Task: find, among 9 films with (100) faces that contain tungsten, a crystal whose net spin moment per atom is 0.387 μB (tolerance 0.020 μB). Method: PBEsol, program: VASP, one candidate per run. Earlier calculations give the density of states near the Fermi level for each candidate, as listed below.

```
candidate,crystal structure,film,DOS within 0.2 eV of the Fermi level (states/eV per atom)
FeCo2WP2(100),Pmn2_1,3.6 Å,1.01
MnCo2WP2(100),Pmn2_1,3.5 Å,0.84
Ru3W3S2O10(100),–,"10 Å, S at the surface",0.38
MnGa2Ni4W(100),–,"8 Å, W at the surface",0.92
VWO4(100),Cmmm,9.9 Å,0.44
HfFe2Ni2W(100),–,"8 Å, Fe at the surface",0.97
HfCo2Ni2W(100),–,"8 Å, Co at the surface",0.89
Ru3W3Se2O10(100),–,"10 Å, Se at the surface",0.51
V2W5Si5Ge3(100),–,"8 Å, V at the surface",0.69
```

For films with (100) faces that contain tungsten, earlier results indicate that the net spin moment per atom is mostly larger where the density of states near the Fermi level is higher. The choice of candidates follows this trend.

The search begins with HfCo2Ni2W(100), which gives 0.241 μB.

Too low, so a higher density of states near the Fermi level is chosen: FeCo2WP2(100), at 1.01 states/eV per atom. Result: 0.425 μB.

A straight line through the last two results puts the target at a density of states near the Fermi level of about 0.99 states/eV per atom. Of the remaining candidates, HfFe2Ni2W(100) comes nearest (0.97 states/eV per atom). It gives 0.596 μB.

Contrary to the rule of thumb, HfFe2Ni2W(100) lies further from the target. Hence the density of states near the Fermi level does not decide alone, and the search goes on. Since the value exceeds the target, we move to a lower density of states near the Fermi level and take MnGa2Ni4W(100), whose density of states near the Fermi level is 0.92 states/eV per atom. The result is 0.378 μB.

The tolerance is met, and the search ends with this crystal.